Calculations with r2SCAN in the unnamed code are used to locate the biaxial strain in the (001) plane at which the mean nearest-neighbour distance of ThSbTe (P4/nmm) reaches 3.2411 Å to within 0.0010 Å. Runs are limited to 0, +0.5, +1 and +1.5 %, and no intermediate settings are available.

At +1.5 %, the starting point, the result is 3.2696 Å.

So far the value is too high. It is known that stretching a crystal usually moves its atoms apart. The search therefore moves to +0.5 %, which gives 3.2508 Å.

A straight line through the last two runs reaches the target at about −0.02 %. The nearest available setting is 0 %, which gives 3.2416 Å.

The result is within the tolerance of the target value, so no further runs are needed.